Among 13 crystals that contain arsenic, is there one whose longitudinal speed of sound comes to 5.72 km/s, within 0.10 km/s? The longitudinal speed of sound of each candidate is worked out in turn, using PET-MAD-S 1.6 in UPET 0.3.1.

Here are the candidates alongside their mean nearest-neighbour distance, as found in earlier calculations.

```
candidate,mean nearest-neighbour distance (Å)
Al4SbAs2P (P3m1),2.46
AlGa7Sb4As4 (Pm),2.52
In2AsP (I-42d),2.58
Ga2AsCl (Pmn2_1),2.42
Ga2InAsP2 (P3m1),2.43
AlAs (zinc blende),2.46
InB3As4 (P-43m),2.20
Al3AsP2 (I-4m2),2.39
In3AsP2 (Imm2),2.57
In4SbAs2P (R3m),2.63
Ga2In2Sb2AsP (Cm),2.54
AlGa5As2N4 (P3m1),2.02
Al7AsP6 (Cm),2.38
```

Previous results for crystals that contain arsenic suggest a useful rule: where the mean nearest-neighbour distance is larger, the longitudinal speed of sound is mostly lower. The search makes use of this.

We start with In3AsP2, which gives 4.44 km/s.

The last result is too low. Going to a smaller mean nearest-neighbour distance means Al7AsP6, with 2.38 Å, and its result is 7.40 km/s.

A straight line through the last two points suggests a mean nearest-neighbour distance near 2.49 Å. Of those left, AlGa7Sb4As4 (2.52 Å) comes closest, and yields 4.45 km/s.

To bring the value up, the next choice has a smaller mean nearest-neighbour distance: Al3AsP2, at 2.39 Å, giving 6.90 km/s.

To bring the value down, the next choice has a larger mean nearest-neighbour distance: Al4SbAs2P, at 2.46 Å, giving 5.67 km/s.

This is the crystal being sought, so the search ends here.